For ZnGa2O4 (spinel), we look for the strain along [111] under uniaxial stress that brings the density to 6.19 g/cm³, allowing a deviation of 0.01 g/cm³, and we do so by running LDA calculations in CP2K 2026.2. The calculations, however, can be carried out only at 0, +1.2, +2.4 and +3.6 %, so any answer has to come from among these settings.

Starting at 0 %, we obtain 6.26 g/cm³.

So far the result is too high. Physics tells us that stretching a crystal usually lowers its density, and following that hint we move to +2.4 %, where the value comes out at 6.19 g/cm³. With 6.19 g/cm³ at +2.4 %, the target of 6.19 g/cm³ is reached, and the search ends after two runs.